Adjustment of biaxial strain in its plane to obtain a given mean nearest-neighbour distance in HfTeS (single layer)

This section determines the biaxial strain in its plane at which the mean nearest-neighbour distance of HfTeS (single layer) reaches 2.6760 Å, within 0.0010 Å. The question is answered by calculations with r2SCAN in GPAW. Results can be obtained at 0, +0.75, +1.5 and +2.25 %, and at no other settings.

The starting point is +1.5 %, which gives 2.6934 Å. The result so far is too high. The relation that stretching a crystal usually moves its atoms apart determines the side on which the search continues, and the calculation at +0.75 % yields 2.6847 Å. The last two runs, joined by a straight line, indicate the target at roughly 0.00 %. The closest setting that can be used is 0 %, where the result is 2.6761 Å. The value falls within the accepted tolerance, which brings the search to an end after three runs.